Goal: find which of 16 crystals of three elements comes to a mean nearest-neighbour distance of 1.9582 Å, within 0.0400 Å. I ran HSE06 in the unnamed plane-wave code, one candidate after another.

The candidates, with their known mean atomic mass:

| candidate | mean atomic mass (u) |
|---|---|
| HfSiO4 (F-43m) | 45.10 |
| TaNbN2 (Amm2) | 75.47 |
| Ga4Bi3Sb (P-43m) | 128.45 |
| YIn3C3 (P6_3/mmc) | 67.06 |
| Al2SbAs (P4/mmm) | 62.66 |
| Na2CO3 (P6_3/mmc) | 17.66 |
| BaSnO3 (cubic perovskite) | 60.81 |
| Er3InN (Pm-3m) | 126.12 |
| TaNb5N6 (P-62m) | 60.79 |
| RbNbO3 (P4mm) | 45.27 |
| SrRuO3 (I4/mcm) | 47.34 |
| Si3Ge3N8 (Cc) | 29.59 |
| Al2AsP (P-6m2) | 39.96 |
| TiVN (P4/nmm) | 37.61 |
| BaNbO3 (cubic perovskite) | 55.65 |
| Si4GeC3 (P-43m) | 27.63 |

I chose the next candidate using a trend from earlier results for crystals of three elements: where the mean atomic mass is higher, the mean nearest-neighbour distance is mostly larger as well. The search starts at Al2AsP, whose mean nearest-neighbour distance is 2.5560 Å. Too high. I moved to Si4GeC3, whose mean atomic mass is lower at 27.63 u, and got 1.9923 Å. This crystal is the match, and the search is finished after two runs.